Finding the biaxial strain in the (0001) plane at which WMoN2 (P3m1) reaches a target volume per atom

At which biaxial strain in the (0001) plane does the volume per atom of WMoN2 (P3m1) reach 9.93 Å³, within 0.02 Å³? We answer this with PBE calculations in Quantum ESPRESSO 7.5. Only a fixed set of settings can be used. These are -2.4, -1.6, -0.8 and 0 %.

At 0 %, the first run gives 10.18 Å³.

The last run gives a value that is too high. The next setting follows from the fact that stretching a crystal usually gives it more volume. It is −1.6 %, and it gives 9.94 Å³. This meets the target. The search is over after two runs.